**Target volume per atom of Na3ClO (Pm-3m) by varying the biaxial strain in the (111) plane**

Using UPET 0.3.1 and PET-OMAD-S, we sought the biaxial strain in the (111) plane at which the volume per atom of Na3ClO (Pm-3m) comes to 18.559 Å³, with a tolerance of 0.050 Å³. The possible settings are -2, -1, 0, +1 and +2 %, and no others.

Starting at 0 %, we obtain 18.073 Å³.
So far the result is too low, and stretching a crystal usually gives it more volume. The search therefore moves to +2 %, with 18.537 Å³.
This lies close enough to the target of 18.559 Å³, and the search is complete after two runs.